# Tuning the volume per atom of Si7PbC8 (P3m1) by strain along [0001] under uniaxial stress

This section finds the strain along [0001] under uniaxial stress at which the volume per atom of Si7PbC8 (P3m1) comes to 11.33 Å³, within 0.01 Å³, using calculations with MACE-MPA-0 in MACE. Calculations are available only at -3, -2, -1 and 0 %.

Starting at 0 %, the result is 11.48 Å³. So far the value is too high. It is known that stretching a crystal usually gives it more volume, and this points to -1 % as the next setting. The calculation there gives 11.41 Å³. By a linear estimate from the last two runs, the target lies at about -2.1 %. The closest setting that can be used is -2 %, and it gives 11.34 Å³. The target is reached within the tolerance, and the search finishes here.